Searching crystals that contain aluminium for a target minimum direct gap

The aim was to identify which of 12 crystals that contain aluminium had a minimum direct gap of 1.691 eV within 0.100 eV. Candidates were calculated one after the other with revTPSS in VASP.

For each candidate, the volume per atom had been obtained in earlier calculations. These values are shown below.

```
candidate  structure  volume per atom (Å³)
Sr2NbAlO6      Fm-3m                 12.06
Mg2NbAlO6      Fm-3m                 11.11
LaYAl2O6       I-42m                 10.55
Ba2TaAlO6     P4/mmm                 12.91
AlIn2P3        I-4m2                 23.93
Ca2NbAlO6      Fm-3m                 11.54
LaScAl2O6       Imm2                 10.34
AlIn2N3        I-4m2                 13.86
Cs2AlInH6      Fm-3m                 16.56
AlIn4P5        I-4m2                 24.73
Cs2NaAlH6      Fm-3m                 15.48
TaAlO4         P-4m2                  9.88
```

Candidates were chosen according to earlier findings for crystals that contain aluminium, in which a larger volume per atom mostly accompanied a smaller minimum direct gap.

The calculation for Ca2NbAlO6, the first candidate, yielded 2.871 eV. The value lay above the target, and the search moved to a larger volume per atom. The candidate Cs2AlInH6, with a volume per atom of 16.56 Å³, gave 1.697 eV. This crystal was therefore identified as the one sought, and the search ended after two runs.